Which of the crystals that contain nitrogen reaches a target minimum direct gap

Which of 14 crystals that contain nitrogen has a minimum direct gap of 0.7 eV, within 0.1 eV? We calculate the minimum direct gap candidate by candidate with PBE+D3 in CP2K. We first relax all structures with PBEsol and then run the calculations on them. Each candidate comes with a known mean atomic mass, as listed here:

```
candidate	structure	mean atomic mass (u)
AlB2N3	P3m1	15
Si3N4	P31c	20
Al5GaN6	P31m	24
MgZnSi2N4	P2_1	25
Mg3Al2N4	C2/c	20
Ga2InN3	C222	49
Ge2SiN4	Cc	33
MgGeN2	R-3m	31
Si3Ge3N8	Pm	30
Si2N2O	Cmc2_1	20
SiGeN2O	P2_1	29
Si3Ge3N8	C2	30
InAlN2	Pna2_1	42
Cd4Si2GeSnN8	P1	51
```

Among crystals that contain nitrogen, a higher mean atomic mass has mostly gone together with a smaller minimum direct gap in earlier results, and the search makes use of this.

The search opens with Si3Ge3N8 (C2). Its minimum direct gap is 3.1 eV. Since the result is too high, we go to a higher mean atomic mass: Ga2InN3, at 49 u, gives 0.7 eV. That is within the tolerance, so the search has found its crystal.